The goal is a mean nearest-neighbour distance of 2.409 Å, within 0.020 Å, found among 10 crystals of space group C2. The mean nearest-neighbour distance of each candidate is calculated in turn with r2SCAN in VASP 6.6.1.

Already known for all candidates is the mean atomic mass, listed below.

```
candidate     mean atomic mass (u)
TiSi2SnO8                     29.2
AlGa3Ag4Se8                   81.2
Sc2In2P3F3                    46.9
Al3InAg4Te8                  103.0
ScAlCdTe2S2                   72.0
TiNbSi3Ge                     49.6
Al3Ga3In2As8                  69.9
Y2ScIn3N6                     54.3
Cd2Ge2AsP3                    67.2
Cd2Cu3AgI8                   109.9
```

For crystals of space group C2, the mean atomic mass and the mean nearest-neighbour distance have mostly risen together in earlier results. So we pick candidates with that in mind. The first candidate is Cd2Cu3AgI8. Its mean nearest-neighbour distance comes out at 2.662 Å. That is too high, so next is a crystal with a lower mean atomic mass. This is AlGa3Ag4Se8, at 81.2 u, and it gives 2.471 Å. Drawing a straight line through the last two results, the target should lie near a mean atomic mass of 71.9 u. The closest remaining candidate is ScAlCdTe2S2 (72.0 u), which gave 2.436 Å. By a linear estimate, the target needs a mean atomic mass of about 64.9 u. Among the remaining crystals, Cd2Ge2AsP3 is closest at 67.2 u. Its result is 2.405 Å. That matches 2.409 Å within the tolerance, so this is our crystal.